The aim is to identify which of 13 crystals that contain tin has a mean nearest-neighbour distance of 1.830 Å, within 0.040 Å. The mean nearest-neighbour distance is calculated for one candidate at a time, using SevenNet-0 in SevenNet 0.13.0.

The following table lists the candidates and their known mean atomic mass.

| candidate | structure | mean atomic mass (u) |
|---|---|---|
| GaFe6Sn | P4/mmm | 65.4 |
| Li2Au3Sn | C2/m | 120.6 |
| Si2GeSn3N8 | Pm | 42.6 |
| Cu2SnS3 | Cc | 57.0 |
| CdSi2SnO7 | C2 | 36.3 |
| TaAlSn2O6 | Fm-3m | 54.1 |
| CaCuAuSn2 | P-1 | 107.6 |
| HfTi2Ni3Sn3 | Imm2 | 89.6 |
| GeSn3O8 | Pmmm | 46.4 |
| HfSi2SnO8 | Pmmm | 40.1 |
| FeSn2 | I4/mcm | 97.8 |
| SnSiO4 | P-3m1 | 35.1 |
| Co3SnC | Pm-3m | 61.5 |

In earlier results for crystals that contain tin, those with a higher mean atomic mass have mostly shown a larger mean nearest-neighbour distance. The search makes use of this relation when selecting candidates.

1. The first calculation is carried out for HfTi2Ni3Sn3 and yields a mean nearest-neighbour distance of 2.570 Å.
2. This is too high, so a crystal with a lower mean atomic mass is chosen next: CdSi2SnO7, with a mean atomic mass of 36.3 u. It gives 1.732 Å.
3. A straight line through the last two results places the target at a mean atomic mass of about 42.5 u. Of the remaining candidates, Si2GeSn3N8 comes closest, at 42.6 u, and gives 1.855 Å.

With this result the search is complete after three runs. The crystal matches 1.830 Å within the tolerance.